For Sr2ZrPbO6 (Fm-3m), the pressure is to be found at which the band gap equals 4.67 eV within 0.02 eV. Runs are made with HSE06@PBE in GPAW. The geometries used here had been relaxed with r2SCAN. The available settings are restricted to 0, 2.5, 5 and 7.5 GPa.

At 0 GPa, a value of 4.39 eV is obtained. At the outermost setting used in the first run, the value came out too low, which leaves only the settings on one side. Of these, 5 GPa is taken next and gives 4.68 eV. The tolerance is met, and no further runs are needed. In all, two runs were made. Interpolating between the runs, a value of exactly 4.67 eV is expected at about 4.83 GPa.